This section describes how I searched for the biaxial strain in the (0001) plane at which the density of CdZnS2 (P3m1) equals 4.562 g/cm³ within 0.004 g/cm³, with calculations at the Stillinger-Weber level in LAMMPS. Only -0.5, 0, +0.5 and +1 % can be used as settings.

At +0.5 %, the first calculation yields 4.507 g/cm³.

At this point the result was too low. It is known that stretching a crystal usually lowers its density, so the next run used −0.5 % and gave 4.564 g/cm³.

That is close enough to the target of 4.562 g/cm³, and no further runs were needed.